The task is to find, among 13 crystals that contain hafnium, one with a formation energy of -0.454 eV/atom, to within 0.100 eV/atom. Each candidate needs its own RPBE calculation in SIESTA 5.4.2.

Earlier calculations give the mean nearest-neighbour distance for every candidate. We collect these values in the following table.

```
candidate   structure  mean nearest-neighbour distance (Å)
HfTi2SnO8        Imm2                                 1.99
KLaHf2O6         Amm2                                 2.22
Hf2Pd          I4/mmm                                 2.92
HfTaCo4Si4       Cmmm                                 2.37
HfNbV2O8           P2                                 1.98
Hf2Cu          I4/mmm                                 2.88
Sr3ZrHf2O9       Cmmm                                 2.26
HfTaSi4          F222                                 2.60
HfSiO4          F-43m                                 1.70
HfTiRuN3         P3m1                                 2.17
HfVO4           P-4m2                                 1.99
HfTiVN3          P3m1                                 2.16
HfWO4            Pnc2                                 2.03
```

Past results for crystals that contain hafnium guide the search. In these crystals a larger mean nearest-neighbour distance mostly means a higher formation energy.

You start with HfTaCo4Si4, which gives -0.571 eV/atom.

The result lies below the target. You move to a larger mean nearest-neighbour distance and pick HfTaSi4 (2.60 Å), which yields -0.449 eV/atom.

The value is close enough to -0.454 eV/atom, so this crystal is the answer.